The biaxial strain in the (001) plane required for the density of InB3N4 (P-43m) to reach 5.30 g/cm³, within a tolerance of 0.01 g/cm³, is located by a series of PBEsol runs in VASP. Only the settings -0.75, 0, +0.75 and +1.5 % were accessible to the calculations.

A value of 5.28 g/cm³ results from the initial calculation at 0 %. -0.75 % was tried next, because the value so far was too low and stretching a crystal usually lowers its density. It gave 5.33 g/cm³. No setting meets the tolerance. The neighbouring settings -0.75 % and 0 % give results either side of the target of 5.30 g/cm³, but neither lies close enough. The nearer is 0 %, with 5.28 g/cm³, and a straight line between the two results reaches 5.30 g/cm³ at about -0.30 %.